Matching a required defect formation energy within a set of point defects in crystals that contain cadmium

The objective was a defect formation energy of 4.486 eV, within 0.200 eV, from one of 8 point defects in crystals that contain cadmium. Candidates were calculated one after another in the unnamed plane-wave code with HSE06.

The table below records the maximum shift of a host atom of each candidate, as obtained in earlier calculations.

| candidate | crystal structure | defect | max. shift of a host atom (Å) |
|---|---|---|---|
| Al4CdP4Se | R3m | P vacancy (site 2 of 4), cell of 39 atoms | 0.33 |
| Ga4CdO7 | C2/c | O interstitial, cell of 25 atoms | 0.64 |
| Mg3Cd3Te2S4 | Pm | Te vacancy (site 1 of 2), cell of 47 atoms | 0.75 |
| Cd2SeS | I-42d | Se-on-S antisite, cell of 40 atoms | 0.09 |
| Zn3Cd4SeS6 | R3m | S vacancy (site 6 of 6), cell of 41 atoms | 0.47 |
| Zn3CdHg3Te7 | R3m | Hg-on-Zn antisite (site 3 of 3), cell of 42 atoms | 0.14 |
| CdSiSnO5 | C2/c | Si vacancy, cell of 47 atoms | 0.75 |
| ZnCd4Te4Se | I-4m2 | Te-on-Cd antisite (next to 2 Se and 2 Te), cell of 30 atoms | 0.40 |

Among point defects in crystals that contain cadmium, earlier data showed maximum shift of a host atom and defect formation energy mostly rising together: a larger maximum shift of a host atom usually meant a higher defect formation energy. Candidates were picked accordingly. The first candidate was the Se-on-S antisite in Cd2SeS, with a defect formation energy of 0.051 eV. To bring the value up, a larger maximum shift of a host atom was needed. The P vacancy in Al4CdP4Se, at 0.33 Å, was calculated and returned 4.492 eV. This crystal matched the requirement, and the search ended after two runs.